Among 10 crystals of space group I4mm, the aim is a minimum direct gap of 1.60 eV (tolerance 0.09 eV). Candidates are calculated one by one using PBE in GPAW. Prior relaxation of the structures used r2SCAN. The table lists each candidate with its known mean atomic mass.

| candidate | mean atomic mass (u) |
|---|---|
| ZrTiGe2O6 | 38.0 |
| BaSrTi2O6 | 41.7 |
| TiWO5 | 44.5 |
| HfWO5 | 63.2 |
| K2SnI4BrCl | 91.1 |
| Rb2SnI4BrCl | 101.4 |
| LaMgAlO4 | 36.3 |
| ZrTiPb2O6 | 64.9 |
| Cs2SnI4BrCl | 111.9 |
| LaLuMgO4 | 57.5 |

Among crystals of space group I4mm, previous calculations indicate that those with a higher mean atomic mass tend to have a smaller minimum direct gap. The search uses this trend. Starting with Cs2SnI4BrCl, we obtain a minimum direct gap of 0.46 eV. Too low: the next candidate needs a lower mean atomic mass. K2SnI4BrCl, at 91.1 u, yields 0.54 eV. The result falls short of the target. We turn to HfWO5, whose mean atomic mass is lower at 63.2 u, and obtain 1.57 eV. After three runs, this crystal is identified as the one sought.